This search covers 10 crystals that contain aluminium. It looks for a formation energy of -1.364 eV/atom, within 0.060 eV/atom. Each run is a PBE calculation in Quantum ESPRESSO for a single candidate. Input data: the volume per atom of each candidate, from earlier calculations.

| candidate | structure | volume per atom (Å³) |
|---|---|---|
| Al2CoPt2 | Imm2 | 14.1 |
| AlIn3 | P-6m2 | 24.8 |
| AlN | zinc blende | 10.7 |
| TiAl2CoNi2 | P3m1 | 12.4 |
| ScAl3O6 | P-3m1 | 9.9 |
| TiTaAl6 | C2/m | 15.9 |
| Y4AlGaN6 | P-3m1 | 12.9 |
| AlCoRu2 | P-3m1 | 13.3 |
| Sc8AlInN10 | R-3m | 11.3 |
| LaAlInAu3 | P2/m | 21.6 |

Guide for the search: earlier results for crystals that contain aluminium. In these, the formation energy is mostly higher where the volume per atom is larger.

Run 1: ScAl3O6. Result: -3.041 eV/atom.

Too low. The next pick is TiTaAl6, whose volume per atom is larger, at 15.9 Å³. It gives -0.370 eV/atom.

The target should lie near a volume per atom of 13.7 Å³, by a straight line through the last two results. AlCoRu2 has 13.3 Å³, the nearest value left. The calculation gives -0.038 eV/atom.

The result for AlCoRu2 moved away from the target. This goes against the rule of thumb. The volume per atom is not all that counts. Since the value is too high, AlN follows. Its volume per atom of 10.7 Å³ is smaller. The calculation gives -1.367 eV/atom.

The tolerance is met. This crystal is the result of the search.